The task is to find the biaxial strain in the (001) plane at which WMo3O12 (Pm) has a band gap of 1.20 eV. A result within 0.02 eV counts. We use PBE in CP2K 2026.2. The crystal structures were relaxed beforehand, with rev-vdW-DF2. The available settings are -1.5, -1, -0.5 and 0 %. No values in between can be computed here.

We start at 0 %. The result is 1.25 eV. We started at the extreme setting. The value was too high. So we can only move in one direction, and -1 % comes next. It gives 1.08 eV.

A linear estimate from the last two runs puts the target near -0.29 %. We take the closest setting we have, -0.5 %. The result is 1.16 eV. Here we must stop. The results for -0.5 % and 0 % bracket the target of 1.20 eV. Yet both miss the tolerance, and there is no setting between them. We report -0.5 % as the closest, with 1.16 eV. Linear interpolation puts the target near -0.28 %.